Among 11 crystals that contain bromine, the aim was to find one with an electronic permittivity of 3.5, within 0.1. Each candidate was calculated separately with PBE in VASP. For each candidate, the band gap was known from earlier calculations. The values were as follows.

```
candidate	structure	band gap (eV)
Cs2BrCl	P4/mmm	4.47
Sr2BrN	R-3m	1.83
Na4BrCl3	Pm-3m	4.73
BaHBr	P4/nmm	3.21
NaLiBrCl	R3m	4.49
Cs2Rb2BrCl3	P4mm	4.57
CsBr	rock salt	4.26
KTlBr2	P-3m1	3.24
RbScPBr	R3m	2.10
Na4Br3F	Pm-3m	4.16
CsRbTeBr6	F-43m	2.11
```

Earlier results for crystals that contain bromine showed that those with a larger band gap mostly had a lower electronic permittivity, and this was used to guide the choice of candidates.

The search began with CsBr. Its electronic permittivity came out as 2.5. Because the result was too low, the search turned to a smaller band gap. KTlBr2, with a band gap of 3.24 eV, gave 3.3. A straight line through the last two results put the target at a band gap of about 2.98 eV. Of the remaining candidates, BaHBr came closest, with 3.21 eV, and it gave 3.9. The search was stopped because no untried candidate had a band gap between 3.21 eV and 3.24 eV, which was the range where the results and the search rule placed the wanted crystal. The nearest value found was 3.3, for KTlBr2.